Task: find the pressure at which Ga2SbAs (P-4m2) has a mean nearest-neighbour distance of 2.5285 Å (tolerance 0.0010 Å). Method: PBEsol, in GPAW 26.7.0. Only the settings 0, 0.5, 1 and 2 GPa are available for calculation.

First result, at 0 GPa, is 2.5429 Å.

The value is too high. Given that pressure usually brings the atoms closer together, the appropriate next setting is 0.5 GPa. The run with 0.5 GPa gives 2.5355 Å.

Estimate (straight line, last two runs): 0.97 GPa. Available setting closest to it: 1 GPa, with 2.5288 Å.

The result lies within the tolerance around the target 2.5285 Å. The search stops after three runs.